# Determination of the pressure required for a target lattice parameter a in CsPbI3 (cubic perovskite)

The aim was to identify the pressure at which CsPbI3 (cubic perovskite) has a lattice parameter a of 6.1543 Å, within 0.0090 Å. To this end, PBEsol calculations were carried out with the unnamed code. Runs can be performed only at the settings 0, 0.5, 1 and 2 GPa, and no intermediate values are accessible.

The first calculation, performed at 0 GPa, yielded 6.2604 Å.

The value obtained so far was too high. Since pressure usually shortens the lattice parameters, the search moved to 0.5 GPa, which gave 6.2044 Å.

Linear estimation from the last two runs gives approximately 0.95 GPa. The calculation was therefore performed at 1 GPa, the nearest setting available, and gave 6.1550 Å.

With this value, the target is reproduced within the tolerance, and the search was terminated.